The question now is which of 10 crystals of space group Amm2 that contain selenium has a lattice parameter c of 11.8823 Å, to within 0.0400 Å. I calculate the lattice parameter c with PET-OMat-S+D3(BJ) in UPET, one candidate at a time. What I have to start with is the mean atomic mass of each candidate, listed below.

```
candidate,mean atomic mass (u)
Mg2Zn2SeS3,44.3
ZnCd3TeSe2S,90.0
Ta3VSe10,98.8
Cd4TeSeS2,90.0
ZnCd3Se3S,83.9
CdHg3SeS3,111.2
Cu2SeSO8,30.5
Zn4Te2SeS,78.5
Mg3CdSeS3,45.1
Mg2CdHgSeS3,67.1
```

For crystals of space group Amm2 that contain selenium, I know from earlier results that the lattice parameter c mostly rises with the mean atomic mass. Where I need a larger lattice parameter c, I pick a candidate whose mean atomic mass is higher. The first candidate is CdHg3SeS3. It gives 11.9386 Å. Since the value lies above the target, I choose a crystal with a lower mean atomic mass. This is Ta3VSe10 (98.8 u), which gives 11.8662 Å. That is within the tolerance, so this is the crystal I was looking for.